For Si (R-3), a band gap of 0.632 eV is wanted, within 0.007 eV. The strain along [0001] under uniaxial stress that gives it is found from SCC-DFTB calculations in DFTB+. Runs are possible only at -1, -0.5, 0, +0.5 and +1 %.

First, +1 % is tried. It gives 0.594 eV. Too low a value was returned by the first run. That run had been made at an extreme setting. For this reason the remaining candidates all lie on one side, and 0 % is taken next. The result is 0.661 eV.

A straight line through the last two runs reaches the target at about +0.43 %. The nearest available setting is +0.5 %. It gives 0.627 eV. With this, the tolerance is met after three runs. No further runs are made.